# Screening crystals that contain tantalum by Young's modulus

Target: Young's modulus of 180.2 GPa, tolerance 10.0 GPa, among 13 crystals that contain tantalum. Young's modulus is computed per candidate, using PET-OMat-S in UPET.

For each candidate, volume per atom is already known from earlier calculations:

| candidate | structure | volume per atom (Å³) |
|---|---|---|
| TaCu | WC type | 15.51 |
| Hf2TaSi9C12 | P31m | 11.74 |
| Ta2SeC | Imm2 | 14.65 |
| TaNbVN3 | P-6 | 10.91 |
| Ta5Nb3C2N2 | Pm | 13.88 |
| TaNb3C4 | Pm-3m | 11.38 |
| Ta5Mo3 | R32 | 17.62 |
| ZrTaSiGe | Pmm2 | 17.60 |
| TaW2Mo | Cmm2 | 16.52 |
| Ta2NbC3 | Immm | 11.30 |
| HfTaRu4Si4 | P4/mmm | 15.27 |
| Ta3VC2 | P3m1 | 13.23 |
| TaCrN2 | Pmm2 | 9.58 |

Among crystals that contain tantalum, earlier results link a larger volume per atom to a lower Young's modulus in most cases. The search uses this to pick the next candidate. Starting with TaCrN2, the Young's modulus comes out as 452.8 GPa. Result too high. Next candidate TaCu, volume per atom 15.51 Å³, larger than before. Result 84.2 GPa. Linear estimate: volume per atom near 13.97 Å³. Ta5Nb3C2N2, at 13.88 Å³, is nearest among those left and gives 262.3 GPa. Line through the last two results: volume per atom ≈ 14.63 Å³. Nearest candidate left is Ta2SeC at 14.65 Å³. It gives 313.8 GPa. Ta2SeC moves away from the target despite its volume per atom. The rule of thumb is only rough. Result too high. Next candidate HfTaRu4Si4, volume per atom 15.27 Å³, larger than before. Result 176.3 GPa. This crystal is the one the search was looking for.